## Finding the pressure that gives SnSb2Te4 (R-3m) the lattice parameter a we want

The question here is simple: which pressure gives SnSb2Te4 (R-3m) a lattice parameter a of 4.367 Å, to within 0.008 Å? We answer it step by step with rev-vdW-DF2 calculations in VASP. Only the following settings are available for the runs: 0, 1.5, 3, 4.5 and 6 GPa.

At 1.5 GPa, the first run comes out at 4.326 Å. At the moment the value is too low. It helps to recall that pressure usually shortens the lattice parameters. Following this, we choose 0 GPa, and the result is 4.368 Å. This is within the tolerance, so the search ends here. An interpolation between the runs suggests that exactly 4.367 Å lies at about 0.04 GPa.